Search for the biaxial strain in the (0001) plane at which LaLuO3 (P3m1) reaches a set volume per atom

Aim: the biaxial strain in the (0001) plane that brings the volume per atom of LaLuO3 (P3m1) to 14.225 Å³, within 0.030 Å³. Method: PBE+D3(BJ) in Quantum ESPRESSO. The set of settings I can compute is fixed to -1.2, 0, +1.2 and +2.4 %, and no other setting can be checked.

The first run, at +2.4 %, gives 14.566 Å³.

The last run left the value too high. Given that stretching a crystal usually gives it more volume, the next setting should be +1.2 %. With it I get 14.427 Å³.

From a straight line through the last two results, I expect the target near -0.5 %. At 0 %, the nearest setting I can use, the result is 14.281 Å³.

Moving in the same direction, I run next at -1.2 % and obtain 14.128 Å³.

I stop here with no setting inside the tolerance. The results for the adjacent settings -1.2 % and 0 % lie on either side of 14.225 Å³. Of these, 0 % comes closer, at 14.281 Å³. Interpolating linearly between them, I would expect the target at about -0.4 %.

Below, the runs described in this protocol are given in the order in which I made them.

| strain (%) | volume per atom (Å³) |
|---|---|
| 2.4 | 14.566 |
| 1.2 | 14.427 |
| 0 | 14.281 |
| -1.2 | 14.128 |